For Te (P4/mmm), the share of Te replaced by Se is sought at which the distance to the site's neighbours comes to 3.1468 Å, within 0.0050 Å. Each run is a calculation with PBEsol in VASP. The set of settings at which calculations were possible is limited to 0, 3.12, 6.25 and 12.5 %.

A first run is made at 3.12 %, giving 3.0909 Å. The value lies below the target. To establish the direction in which to proceed, a second run is made at 6.25 %, with the result 3.0899 Å. As the last step led away from the target, the next setting, 0 %, is chosen on the other side. It gives 3.1500 Å. This lies within the tolerance around the target of 3.1468 Å, and the search ends after three runs. An interpolation between the runs places the exact value of 3.1468 Å at approximately 0.17 %.